The task is to find the biaxial strain in the (110) plane at which the volume per atom of AlNi (CsCl type) reaches 11.97 Å³, within 0.03 Å³. We answer this with PBE calculations in SIESTA. Only the settings -3, -2, -1 and 0 % can be used for runs.

Our first setting is 0 %. The result is 12.14 Å³. The current value is too high. Since stretching a crystal usually gives it more volume, the next setting has to lie on the side that corrects this, which is -2 %. It gives 11.80 Å³. A straight line through the last two runs reaches the target at about -1.0 %. The nearest setting available is -1 %, which gives 11.97 Å³. That is close enough to 11.97 Å³ to fall within the tolerance, and the search stops after three runs.